**Searching crystals of two elements for a wanted volume per atom**

Here is how I searched 10 crystals of two elements for a volume per atom of 19.3 Å³, within 0.5 Å³. The runs used revPBE+D3 in GPAW, one candidate at a time. These are the known mean atomic masses of the candidates:

| candidate | mean atomic mass (u) |
|---|---|
| TiO2 (P4_2/mnm) | 26.62 |
| GeSe (Pnma) | 75.80 |
| TiSe2 (CdI2 type) | 68.60 |
| SiO2 (R32) | 20.03 |
| SiC (P6_3mc) | 20.05 |
| SiC (wurtzite) | 20.05 |
| BN (P6_3/mmc) | 12.41 |
| TaS2 (CdI2 type) | 81.69 |
| ZnS (wurtzite) | 48.72 |
| CuO (Cccm) | 39.77 |

For crystals of two elements, earlier results show a clear trend. A higher mean atomic mass usually means a larger volume per atom. So I picked candidates with that in mind.

The first run was for CuO. It gave a volume per atom of 11.2 Å³. The result was below the target. So I went to a higher mean atomic mass and chose TaS2 (81.69 u). That gave 19.1 Å³. That matches 19.3 Å³ within the tolerance. This is the one. It took two runs.